For 11 crystals of space group Pm-3m, the transverse speed of sound is computed candidate by candidate with MACE-MPA-0 in MACE until one reaches 2.84 km/s within 0.10 km/s.

Previously calculated mean nearest-neighbour distances for all candidates are as follows.

```
candidate  mean nearest-neighbour distance (Å)
Ca3SbN                                    2.64
TiTa3C4                                   2.22
Ba4Se3S                                   3.31
Sc3AlN4                                   2.22
Ba3GeS4                                   3.14
Ti3AuC                                    2.25
Ti3InC                                    2.29
AlIn3Se4                                  2.92
Pb4TeS3                                   3.09
Pb4Te3S                                   3.23
AlFe3C                                    2.03
```

The selection is guided by earlier results for crystals of space group Pm-3m: in these, the transverse speed of sound mostly falls as the mean nearest-neighbour distance rises. Starting with Pb4TeS3, the transverse speed of sound is 1.74 km/s. The value falls short of the target. Ca3SbN, whose mean nearest-neighbour distance is smaller at 2.64 Å, is calculated next. It gives 3.47 km/s. From a linear fit to the last two results, the target corresponds to a mean nearest-neighbour distance near 2.80 Å. AlIn3Se4, at 2.92 Å, is calculated next: 1.78 km/s. The search ends without a match. Based on the results so far and the rule guiding the search, the sought crystal should have a mean nearest-neighbour distance between 2.64 Å and 2.92 Å, but none of the untried candidates falls in this range. The closest result is that of Ca3SbN, with 3.47 km/s.